Our aim is a density of 3.93 g/cm³ for KInBrCl (P4mm), within 0.01 g/cm³. The setting to vary is the biaxial strain in the (100) plane, and each run is a PBEsol calculation in VASP 6.6.1. Runs can be done at -1, 0, +1 and +2 %, but not at any setting in between or beyond.

Our starting point is 0 %, which gives 3.98 g/cm³. So far the value is too high. Since stretching a crystal usually lowers its density, the next setting to try is +1 %, which gives 3.92 g/cm³. That falls close enough to 3.93 g/cm³, and the search is done. Between the runs, an interpolated estimate for exactly 3.93 g/cm³ is about +0.83 %.